Films that contain tin: selection by ionisation energy

Candidates: 15 films that contain tin. Target ionisation energy 7.18 eV ± 0.20 eV. One calculation per candidate, PBE0@PBE, GPAW. Crystal structures were relaxed with r2SCAN before these calculations. Candidates with their band gap, as calculated before:

| candidate | crystal structure | film | band gap (eV) |
|---|---|---|---|
| SnC(110) | zinc blende | 3.6 Å, H-capped | 4.57 |
| Cd2Sn3O8(110) | C2/m | 10.9 Å | 3.34 |
| Si2Ge3Sn(010) | Imm2 | 18.2 Å, H-capped | 1.75 |
| GeSnSeS(11-20) | R3m | 6.0 Å | 1.91 |
| SnO2(001) | P4_2/mnm | 8.0 Å | 2.89 |
| HfSnS4(110) | Imma | 5.2 Å | 2.96 |
| Mg3SnPb2Se6(010) | C2/m | 12.4 Å | 2.01 |
| Cs2SnBr6(111) | Fm-3m | 12.5 Å | 3.47 |
| Si3Sn(110) | C2/m | 7.7 Å, H-capped | 2.89 |
| HfSnO4(110) | I4_1md | 4.8 Å | 4.83 |
| Rb2SnCl6(111) | Fm-3m | 5.8 Å | 5.06 |
| NaSnP(11-20) | P6_3mc | 9.8 Å | 1.22 |
| ZnSi2SnO6(001) | C2/c | 5.1 Å | 5.97 |
| SnSiO4(010) | P2_12_12 | 4.9 Å | 5.57 |
| Sr2HfSnO6(100) | I4/m | 5.7 Å | 5.26 |

The choice of candidates relies on earlier results for films that contain tin, in which a larger band gap has mostly come with a higher ionisation energy.

1. NaSnP(11-20) first. Result 4.39 eV.
2. This is too low, so the next candidate has a larger band gap: Cd2Sn3O8(110), with 3.34 eV. It gives 8.45 eV.
3. Above target, so smaller band gap next: Mg3SnPb2Se6(010), band gap 2.01 eV, gives 4.97 eV.
4. To bring the result up, HfSnS4(110) is calculated next, with a larger band gap of 2.96 eV. It gives 7.04 eV.

This is the crystal sought. Search closed.